Using WC calculations in SIESTA, one crystal at a time, we look among 13 crystals that contain cadmium for a maximum zone-centre phonon frequency without LO shift of 152.14 cm⁻¹, within 30.00 cm⁻¹. The table below lists, for each candidate, the volume per atom obtained in earlier calculations.

| candidate | structure | volume per atom (Å³) |
|---|---|---|
| LiCd | Fd-3m | 17.8 |
| CaCd2As2 | P-3m1 | 23.6 |
| Ti2CdPb | Pmmm | 19.2 |
| K4CdBi2 | R-3m | 45.6 |
| Cd2SiO4 | I4/mmm | 10.5 |
| CdCuS2 | C2/m | 18.4 |
| Cd3BN3 | P4/mmm | 13.3 |
| Zn2CdP2 | P-42m | 19.3 |
| ZnCdO2 | P-4m2 | 14.0 |
| CdPb2Te3 | P-3m1 | 31.5 |
| Mg5Cd3Se8 | P222 | 27.0 |
| MgCdS2 | R3m | 24.1 |
| SrCd2S3 | Cmmm | 25.3 |

Earlier results for crystals that contain cadmium show that volume per atom and maximum zone-centre phonon frequency without LO shift mostly move in opposite directions, so that a larger volume per atom tends to go with a smaller value of maximum zone-centre phonon frequency without LO shift. We use this to guide the choice among the candidates. For LiCd, our first candidate, the result is 359.34 cm⁻¹. The value lies above the target, so the next candidate should have a larger volume per atom. We take MgCdS2, with 24.1 Å³, and obtain 332.77 cm⁻¹. This is too high, so we turn to a crystal with a larger volume per atom: Mg5Cd3Se8, whose volume per atom is 27.0 Å³. It gives 328.07 cm⁻¹. We are above the target and therefore move to a larger volume per atom. For CdPb2Te3, at 31.5 Å³, we find 120.16 cm⁻¹. Having completed four runs, we can state the outcome of the exercise. The rule of the search, read against the results obtained, requires a volume per atom between 27.0 Å³ and 31.5 Å³ if the crystal is to reach 152.14 cm⁻¹. Since none of the remaining candidates has a volume per atom in that range, the search stops here without a match, the nearest result being 120.16 cm⁻¹ for CdPb2Te3.